## Finding the biaxial strain in the (110) plane that gives PbTiO3 (P4mm) a target strain normal to the plane

We search for the biaxial strain in the (110) plane that brings the strain normal to the plane of PbTiO3 (P4mm) to 0.6 % within 0.1 %, using optB88-vdW in VASP 6.6.1. Runs are available at -2, -1, +1 and +2 % and at no other setting.

Our first run uses -2 % and returns 1.2 %. With the value too high, the study turns to the side that the physics favours, because a crystal that is stretched in a plane usually gets thinner across it. It runs -1 % and obtains 0.6 %. With this the search reaches 0.6 % within the tolerance and stops.